## Screening of films that contain selenium for a target ionisation energy

An ionisation energy of 6.12 eV, within 0.07 eV, is sought among 13 films that contain selenium. For this purpose, the candidates are calculated individually with the unnamed code at the HSE06 level. Prior to these calculations, all structures had been relaxed with PBEsol. The following table lists the band gap of the candidates as determined in earlier calculations.

\begin{tabular}{lrrr}
\hline
candidate & crystal structure & film & band gap (eV) \\
\hline
Hg2TeSe(11-20) & P3m1 & 8.9 Å & 1.43 \\
MgZnSe2(11-20) & R3m & 6.1 Å & 3.29 \\
Hg3SeS2(010) & Cm & 19.0 Å & 0.81 \\
Cu4SeO(110) & P-43m & 6.6 Å & 1.65 \\
Sn2Pb3Te4Se(100) & I4mm & 8.9 Å & 0.82 \\
Cd5TeSeS3(11-20) & R3m & 8.5 Å & 2.27 \\
Ga2HgSe2(010) & C2/m & 7.5 Å & 1.01 \\
NaAuSe(11-20) & P6\_3/mmc & 8.8 Å & 2.97 \\
Zn4HgTe2Se3(11-20) & R3m & 8.3 Å & 2.23 \\
Cd4Se3S(010) & Cm & 10.6 Å & 2.42 \\
Cs2NbCuSe4(100) & Fddd & 5.7 Å & 1.23 \\
Sr2Fe2Se2OF2(100) & I4/mmm & 4.0 Å & 1.84 \\
Sr2SeO3(100) & – & 10 Å, Se at the surface & 2.66 \\
\hline
\end{tabular}

In earlier results for films that contain selenium, the band gap and the ionisation energy mostly increase together. This relation, limited to films that contain selenium, served as a guide in the search.

The first candidate is Cd4Se3S(010), for which an ionisation energy of 6.40 eV is obtained. A crystal with a smaller band gap is required because the result lies above the target. Zn4HgTe2Se3(11-20), with a band gap of 2.23 eV, is calculated next and gives 5.77 eV. Assuming a linear relation between the last two points, the target corresponds to a band gap of roughly 2.34 eV. Among the candidates left, Cd5TeSeS3(11-20) is closest at 2.27 eV, and it yields 6.15 eV. As this value lies within the tolerance of the target, the search among the crystals was concluded with this candidate.